Which of these 11 crystals of space group P3m1 has a minimum direct gap of 1.348 eV, within 0.100 eV? Each candidate is calculated in turn, with LDA in CP2K 2026.2. A relaxation with PBE preceded these calculations.

The mean atomic mass is known for all of them. It is listed below.

```
candidate,mean atomic mass (u)
GaAl3N4,26
ScGaN2,36
SiC,20
Al3InB2N6,25
Al3SbAsP,51
ScAl2BN4,21
YGaAs2,77
Al4InBN6,26
YAlN2,36
Mg2ZnTe2S,67
GaAlP2,40
```

Earlier data on crystals of space group P3m1 help here. Those with a higher mean atomic mass tend to have a smaller minimum direct gap. So the mean atomic mass points to the next candidate.

Start with YAlN2. Result: 2.408 eV. Since the result is too high, the next candidate has a higher mean atomic mass. This is Al3SbAsP, with 51 u. Its result: 0.496 eV. Linear estimate from the last two results: a mean atomic mass of about 44 u. The nearest remaining candidate is GaAlP2 (40 u). Result: 1.341 eV. This is the crystal that was sought.